Calculations with r2SCAN in VASP 6.6.1 are used to search 9 crystals that contain carbon for one with a density of 8.226 g/cm³, within 0.400 g/cm³. Only one candidate is calculated at a time. Values of mean atomic mass, already available for all candidates, are listed here.

| candidate | structure | mean atomic mass (u) |
|---|---|---|
| SiC | wurtzite | 20 |
| Sn5C | P3m1 | 101 |
| CeCr2B2C | P4/mmm | 46 |
| SiC | Cmm2 | 20 |
| ZnH4C4O4 | C2 | 14 |
| HfC | rock salt | 95 |
| Cd3C | Cu3Au type | 87 |
| SiC | R3m | 20 |
| Ta2C | R-3m | 125 |

The selection is guided by earlier results for crystals that contain carbon, in which a higher mean atomic mass mostly accompanies a higher density. For CeCr2B2C, taken first, the density comes out as 6.621 g/cm³. Since the result falls short of the target, the next candidate should have a higher mean atomic mass. Cd3C is chosen (87 u), and 8.275 g/cm³ is obtained. The crystal sought has thus been found, after two runs.